Calculations at the PET-OMat-S level in UPET 0.3.1 are used here to find at which biaxial strain in the (100) plane the strain normal to the plane of NaLiCl2O8 (Amm2) equals 0.493 %, within 0.100 %. At present, the calculations can be carried out at -2.4, -1.2, +1.2 and +2.4 % only.

Starting at +2.4 %, the calculation gives -1.061 %.
Our value at this stage is too low, and a crystal that is stretched in a plane usually gets thinner across it. The next setting is therefore +1.2 %, with a result of -0.457 %.
A straight line through the last two runs reaches the target at about -0.7 %. The nearest available setting is -1.2 %, which gives 0.482 %.
Being within the tolerance, this result concludes the search.